Finding the biaxial strain in the (001) plane at which LaSe (rock salt) reaches a target product of resistivity and mean free path

For LaSe (rock salt), the aim is to find the biaxial strain in the (001) plane at which the product of resistivity and mean free path comes to 12.00 ×10⁻¹⁶ Ω m², within 0.02 ×10⁻¹⁶ Ω m², using r2SCAN calculations in the unnamed plane-wave code. Relaxed structures were taken from a prior step with PBEsol. Within this work, runs are possible at 0, +0.5, +1 and +1.5 % and at no other settings.

A first run is made at 0 % and gives 11.70 ×10⁻¹⁶ Ω m². Because the opening run already used the outermost setting and came out too low, the search could move in one direction only. The next run used +0.5 %, with the result 11.86 ×10⁻¹⁶ Ω m².

A straight line through the last two runs reaches the target at about +0.94 %. The nearest available setting is +1 %, and it gives 11.99 ×10⁻¹⁶ Ω m². Since this result is close enough to the target of 12.00 ×10⁻¹⁶ Ω m², the search ends.